At which biaxial strain in its plane does the band gap of MoSe2 (single layer) reach 1.43 eV, within 0.02 eV? Calculations with r2SCAN in VASP are used to answer this. Calculations are available at -2, -1, 0, +1 and +2 % and at no other settings.

The search opens with a run at 0 %, which gives 1.53 eV. The value exceeds the target, but one run alone does not reveal which way the setting should change. A second run at +2 % gives 1.29 eV.

Fitting a straight line to the last two runs gives an estimate of about +0.8 % for the target. With +1 % as the nearest available setting, the result is 1.43 eV. Thus +1 % is the setting sought, with a value of 1.43 eV, found after three runs.

For reference, the table below lists every run in the sequence in which it was made.

| strain (%) | band gap (eV) |
|---|---|
| 0 | 1.53 |
| 2 | 1.29 |
| 1 | 1.43 |